The task is to determine at which biaxial strain in the (001) plane the minimum direct gap of Na2GeO3 (Cmc2_1) comes to 6.81 eV within 0.01 eV. Each run is a GLLB-SC calculation in GPAW 26.7.0. The crystal structures used here had been relaxed beforehand with another method, r2SCAN. Only the settings -3, -1.5, 0, +1.5 and +3 % are open to calculation, so the search proceeds over this list alone.

We begin at 0 % and obtain 6.73 eV. The result falls short of the target. To learn which way to go, we add a run at -3 %, which yields 6.81 eV. The result lies within the tolerance, and the search for 6.81 eV is complete after two runs.